**Selection of a crystal with a chosen formation energy from crystals of space group C2/m**

Among 10 crystals of space group C2/m, one is sought whose formation energy equals −2.568 eV/atom to within 0.080 eV/atom. Candidates are calculated one by one with PBE in CP2K. Values of the mean nearest-neighbour distance from earlier calculations are given below for all candidates.

| candidate | mean nearest-neighbour distance (Å) |
|---|---|
| Cs2LaLuS4 | 2.95 |
| HfNbO4 | 1.97 |
| TaNb4P5 | 2.49 |
| W3Mo2Si10 | 2.61 |
| Ti2WSnS8 | 2.43 |
| Sr2HfRuO6 | 2.13 |
| LaYRu4P4 | 2.50 |
| TiNb3Se8 | 2.56 |
| Nb2S5 | 2.30 |
| BaSi2O5 | 1.83 |

Among crystals of space group C2/m, a larger mean nearest-neighbour distance has mostly gone with a higher formation energy in earlier results. The choice of candidates follows this.

The first candidate is TiNb3Se8. Its formation energy comes out as −0.731 eV/atom. To bring the value down, a candidate with a smaller mean nearest-neighbour distance is taken: HfNbO4, at 1.97 Å. The result is −2.974 eV/atom. Joining the last two results by a straight line gives a mean nearest-neighbour distance of about 2.08 Å for the target. Sr2HfRuO6, whose mean nearest-neighbour distance is 2.13 Å, is the nearest remaining choice and gives −2.620 eV/atom. The search is complete. This crystal is the one that was looked for.